The mean nearest-neighbour distance of SiC (R3m) depends on the pressure, and the task is to find the setting at which it equals 1.872 Å within 0.002 Å. All calculations use PET-OMAD-S in UPET 0.3.1. The calculations are possible at the settings 0, 5, 10 and 20 GPa and at no others.

The initial run is made at 0 GPa and gives 1.886 Å. Pressure usually brings the atoms closer together, as is known from physics. With the current value too high, this fixes the side on which the next setting lies, and 10 GPa was therefore run. Its result was 1.859 Å. The last two runs define a straight line that crosses the target at about 5.2 GPa. Of the available settings, 5 GPa is closest, and it yields 1.872 Å. This is within the tolerance, and the search ends here after three runs.